This search looks for the biaxial strain in the (001) plane that gives Hf2TiS6 (C2/m) an in-plane stress of 3.50 GPa, within 0.40 GPa. Each run is a calculation with r2SCAN+D3(BJ) in VASP 6.6.1. Runs were possible at a fixed set of values, namely -2, -1, +1 and +2 %.

At -1 %, the first calculation yields -1.90 GPa. The value stands too low at this point. Because more stretching needs more tensile stress, the right move is clear. The search goes to +1 %. There it finds 1.75 GPa. By a linear estimate, the target lies near +2.0 %. The next run uses the closest setting, +2 %. It returns 3.39 GPa. This result is close enough to the target of 3.50 GPa. The search is over after three runs.